The question is which of 12 crystals that contain gold has a maximum zone-centre phonon frequency without LO shift of 286.6 cm⁻¹, within 8.0 cm⁻¹. We calculate the maximum zone-centre phonon frequency without LO shift for one candidate at a time, with PBEsol in GPAW.

The following table gives the known mean atomic mass of the candidates.

```
candidate           mean atomic mass (u)
LiGaAuPt (F-43m)                   117.2
SrAuGe3 (I4mm)                     100.5
LiAuTe (P6_3/mmc)                  110.5
AlAu2Sn (P-6m2)                    134.9
CdAu (CsCl type)                   154.7
Ti3AuC (Pm-3m)                      70.5
Li2GaAu (F-43m)                     70.1
Au2BrCl (P3m1)                     127.3
LiAuI2 (R3m)                       114.4
InCd2AuSe4 (I-42m)                 106.6
Zr2Au (I4/mmm)                     126.5
GaAuTe2 (I-42d)                    130.5
```

Previous results for crystals that contain gold suggest a rule we can use here: a higher mean atomic mass mostly comes with a lower maximum zone-centre phonon frequency without LO shift. We pick candidates accordingly. Run 1: Ti3AuC, which gives 707.3 cm⁻¹. The result is above the target. We therefore choose a candidate with a higher mean atomic mass, namely AlAu2Sn (134.9 u), and obtain 209.4 cm⁻¹. The last two results, on a straight line, point to a mean atomic mass of roughly 124.9 u. Among those left, Zr2Au is closest (126.5 u). Result: 213.9 cm⁻¹. That is too low, so a crystal with a lower mean atomic mass is next: LiAuI2, with a mean atomic mass of 114.4 u. It gives 288.6 cm⁻¹. Hence this crystal is the one we set out to find, and the search ends.